## Which pressure gives La2MnAlO6 (P4/mmm) the wanted mean nearest-neighbour distance

Finding the pressure at which the mean nearest-neighbour distance of La2MnAlO6 (P4/mmm) is 2.013 Å, within 0.002 Å, took several SevenNet-0 calculations in SevenNet, which I describe below. I should add that I can only run the calculations at 0, 4, 8 and 16 GPa and at nothing in between.

At 0 GPa, the first calculation came out at 2.060 Å. Since the value was too high and pressure usually brings the atoms closer together, the sensible next step was 8 GPa. It gave 2.034 Å. From a linear estimate based on the last two runs, the target should lie near 14.5 GPa, so I went to the nearest available setting, 16 GPa, and got 2.013 Å. Since this lies within the tolerance, the search was complete after three runs.